Among 12 crystals that contain germanium, I search for an elastic constant C44 of 14.6 GPa within 2.0 GPa, using PET-OMAD-S in UPET for one candidate after another.

The volume per atom of each candidate is known from earlier calculations and is listed below.

| candidate | structure | volume per atom (Å³) |
|---|---|---|
| Ti3AlGe | Pm-3m | 19.90 |
| Ge3P4 | Fd-3m | 18.99 |
| Ge2SnPb | R3m | 30.10 |
| Pd6SiGe2 | P-6 | 14.49 |
| Ge2SeS | P4/mmm | 20.28 |
| Si2Ge | P3m1 | 20.79 |
| CdAg2GeSe4 | I-42m | 25.69 |
| HfGeSe | P4/nmm | 18.32 |
| CsGeBr3 | R3m | 33.53 |
| SrCuPdGe2 | I-4m2 | 18.73 |
| Ge5Sn2Pb3 | R3m | 30.42 |
| CdGeAs2 | I-42d | 25.02 |

For crystals that contain germanium, a larger volume per atom has mostly gone with a lower elastic constant C44 in earlier results, and this guided my choice.

My first calculation is for SrCuPdGe2 and gives 39.8 GPa. To bring the value down, I pick CdAg2GeSe4, with a larger volume per atom (25.69 Å³), and get 20.0 GPa. Since the value is above the target, I choose Ge2SnPb, whose volume per atom is larger at 30.10 Å³. Its result is 15.4 GPa. So this crystal is the one I was looking for, found after three runs.